# A crystal with the wanted minimum direct gap among crystals of space group P3m1

Which of 11 crystals of space group P3m1 has a minimum direct gap of 3.4 eV, to within 0.1 eV? I answer it with PW91 in PySCF, one candidate after another. For the structures, I rely on relaxations done with PBEsol before the present calculations.

Here is the known mean atomic mass of every candidate.

```
candidate,mean atomic mass (u)
GaInP2,61.6
Si3GeC4,25.6
CdSiCS,46.1
Al3SbAs2,58.8
Ga3AlAs4,67.0
Ga3AlN4,36.5
Si3PbC4,42.4
AlGa3As2P2,56.0
AlGa3P4,45.0
Si3SnC4,31.4
GaAlP2,39.7
```

Among crystals of space group P3m1, a higher mean atomic mass mostly goes with a smaller minimum direct gap, according to earlier results. That guides which candidate I try. I start with Ga3AlN4, which gives 2.2 eV. The value is too low. Next is Si3GeC4, with a lower mean atomic mass of 25.6 u, and it gives 3.4 eV. This meets the target 3.4 eV within the tolerance, and the search ends with this crystal.